# Which of the crystals of space group P4/mmm reaches the target longitudinal speed of sound

Using PBEsol in the unnamed plane-wave code, we calculate the longitudinal speed of sound of 9 crystals of space group P4/mmm one by one until one reaches 3.9 km/s within 0.1 km/s. From earlier calculations, the mean nearest-neighbour distance of each candidate is known:

| candidate | mean nearest-neighbour distance (Å) |
|---|---|
| In2Ir | 2.784 |
| HfNbV2N4 | 2.112 |
| Ti2GaMo | 2.701 |
| InAuSn2 | 3.169 |
| NiIr3 | 2.606 |
| BaCaHf2O6 | 2.226 |
| NbMoSi4 | 2.626 |
| V2AlFe3 | 2.426 |
| TaAl6W | 2.701 |

The choice follows a trend in earlier results for crystals of space group P4/mmm: a larger mean nearest-neighbour distance usually comes with a lower longitudinal speed of sound.

TaAl6W comes first and gives 6.1 km/s. Too high. The next candidate, InAuSn2, has a larger mean nearest-neighbour distance (3.169 Å) and yields 2.8 km/s. Since the value lies below the target, we choose a smaller mean nearest-neighbour distance and calculate In2Ir (2.784 Å), which gives 3.9 km/s. It is the crystal the search is after, so no further candidate is checked.